We search for the strain along [010] under uniaxial stress at which the volume per atom of Ag2CO3 (P2_1/m) reaches 12.067 Å³ within 0.005 Å³, using WC calculations in SIESTA. The available settings are limited to -2.4, -1.6, -0.8 and 0 %.

The search begins at 0 %, which gives 12.100 Å³.

So far the result is too high. From physics, stretching a crystal usually gives it more volume. This points to -0.8 %, and the run gives 12.070 Å³. The search therefore ends after two runs, since the result falls within the tolerance.